Using PBEsol in VASP, we searched for the share of Se replaced by S at which the density of ZnSe (wurtzite) came to 5.08 g/cm³, within 0.06 g/cm³. Because runs were possible at 0, 25, 50, 75 and 100 % only, the search was restricted to this set of settings.

The first setting tried was 0 %, and the result was 5.34 g/cm³.

With the first result too high at the outermost setting, only one direction was left to search. I then ran 25 %, and it gave 5.10 g/cm³.

As this was close enough to 5.08 g/cm³, the search was finished.